Which of 14 crystals of three elements has a maximum zone-centre phonon frequency without LO shift of 275.6 cm⁻¹, within 20.0 cm⁻¹? The maximum zone-centre phonon frequency without LO shift is calculated with MACE-MPA-0 in MACE, one candidate at a time. Earlier calculations give the following bulk modulus for each of the candidates.

```
candidate  structure  bulk modulus (GPa)
Al2TeO6     P4_2/mnm               205.4
ThInIr         P-62m               123.4
TiWN            P3m1               193.3
TaNb3N4        Pm-3m               335.3
Mg2ZnCu3        R-3m                81.4
Ni2SeS         P-6m2               119.1
CrMoC2         P-3m1               400.9
Zr7NiSi8          Pm               126.5
MgHfO3          C2/m               126.8
TaNb4As5        C2/m               133.8
Zn2CdTe3        Imm2                41.7
MnPdPt2         P4mm               189.2
Al4CoCu         C2/m               124.8
Co3Cu3Sb2      P-4m2               139.0
```

The search is guided by earlier results for crystals of three elements, in which those with a higher bulk modulus mostly also have a higher maximum zone-centre phonon frequency without LO shift.

The search starts with Al2TeO6, which gives a maximum zone-centre phonon frequency without LO shift of 748.5 cm⁻¹. This is too high, so a crystal with a lower bulk modulus is next: Zn2CdTe3, whose bulk modulus is 41.7 GPa. It gives 164.1 cm⁻¹. According to a straight line through the last two results, a bulk modulus of about 72.9 GPa should meet the target. The closest of the remaining crystals is Mg2ZnCu3, with 81.4 GPa, which gives 278.6 cm⁻¹. This crystal is the one that was looked for, and the search ends after three runs.